Finding a target in-plane stress for TiPtMo2S8 (P3m1) by varying the biaxial strain in the (0001) plane

Here we search for the biaxial strain in the (0001) plane that gives TiPtMo2S8 (P3m1) an in-plane stress of −4.65 GPa, with a tolerance of 0.40 GPa, by running PBE+D3(BJ) calculations in VASP. Runs are available at -2, -1, +1 and +2 % and at no other settings.

The first run, at −1 %, gives −2.18 GPa.

The value so far is too high. We know that more stretching needs more tensile stress, so the next setting to try is −2 %. It gives −4.49 GPa.

This is within the tolerance of the target, so the search ends here after two runs.